For GaSe (P6_3/mmc), the band gap depends on the number of layers. We look for the setting that gives 1.015 eV, within 0.050 eV, using rev-vdW-DF2 in VASP. Before these calculations, each structure had been relaxed with PBE+D3(BJ). Not every setting can be computed. The runs are limited to 1, 2, 3 and 4 layers.

The first run, at 3 layers, gives 1.173 eV. That is too high. One run does not show which way to go, so a second run follows at 2 layers. It gives 1.417 eV. The last change went the wrong way. The next setting, 4 layers, lies on the other side and yields 1.043 eV. The result lies within the tolerance, so no further runs are needed.